Using SevenNet-l3i5 in SevenNet, we calculate the density of 14 crystals of space group P2/m one by one until one reaches 10.23 g/cm³ within 0.20 g/cm³. We start from the mean atomic mass, which the table gives for each candidate.

```
candidate	mean atomic mass (u)
Mn3FeSb4	88
VAlCd4O8	47
Co5Ni	59
RbYMg4Sb4	76
Li2FeCoO4	24
YSc2AlN4	33
MnCoSb4	100
Fe2NiIr	91
ScAl2InN4	34
GaInSnO5	48
Nb6P5C	60
TiMo3N4	49
ZrHf2TiO8	52
In4Ni7Au	89
```

The choice follows a trend in earlier results for crystals of space group P2/m: a higher mean atomic mass usually comes with a higher density.

For Fe2NiIr, the first candidate, we obtain a density of 12.52 g/cm³.

Since the value lies above the target, we choose a lower mean atomic mass and calculate Nb6P5C (60 u), which gives 6.37 g/cm³.

From a linear estimate, the target lies at a mean atomic mass of about 79 u. Among the candidates left, RbYMg4Sb4 is closest with 76 u, giving 4.15 g/cm³.

RbYMg4Sb4 breaks the rule of thumb, since its result moves away from the target. Other factors besides the mean atomic mass matter, so the search continues. Since the value lies below the target, we choose a higher mean atomic mass and calculate In4Ni7Au (89 u), which gives 10.14 g/cm³.

In4Ni7Au yields 10.14 g/cm³ and so meets the target. The search takes four runs.